The search covers 16 crystals that contain germanium. The target is a maximum zone-centre phonon frequency without LO shift of 340 cm⁻¹ with a tolerance of 20 cm⁻¹, and each candidate is calculated singly with PET-MAD-S 1.6 in UPET.

Earlier calculations give the mean nearest-neighbour distance of each candidate. The values are listed below.

| candidate | mean nearest-neighbour distance (Å) |
|---|---|
| CoGe (P2_13) | 2.3466 |
| Cs2HgGeBr6 (P4/mmm) | 2.9882 |
| Ru4GeSn3 (R3) | 2.5550 |
| Si8Ge7C (C2) | 2.2395 |
| W10Si5Ge (Fmm2) | 2.5141 |
| GeSnP2 (I-42d) | 2.4546 |
| CaGeCS (Pmm2) | 2.1896 |
| Mo2Si3Ge (P4mm) | 2.5765 |
| MgAg2GeS4 (I-4) | 2.3409 |
| K4GeCS6 (P-62m) | 2.3381 |
| TaSiGe2 (P3m1) | 2.4349 |
| Ge2SnPb5C4 (P3m1) | 2.4153 |
| Ge4Se3S (P4/mmm) | 2.7651 |
| Ag2HgGeS4 (I-4) | 2.3597 |
| MgGe2SnSb4 (Cm) | 2.8409 |
| GeSn2Pb (R3m) | 2.7360 |

Earlier results for crystals that contain germanium show that the mean nearest-neighbour distance and the maximum zone-centre phonon frequency without LO shift mostly move in opposite directions. This trend guides the choice of candidates.

The first candidate is GeSn2Pb. Its maximum zone-centre phonon frequency without LO shift comes out as 203 cm⁻¹. Too low a value calls for a smaller mean nearest-neighbour distance. The candidate Ru4GeSn3, with 2.5550 Å, is calculated next and gives 246 cm⁻¹. The result is below the target. Moving to a smaller mean nearest-neighbour distance leads to GeSnP2, whose mean nearest-neighbour distance is 2.4546 Å. The calculation gives 352 cm⁻¹. This is the crystal that was looked for. No further candidate needs to be examined.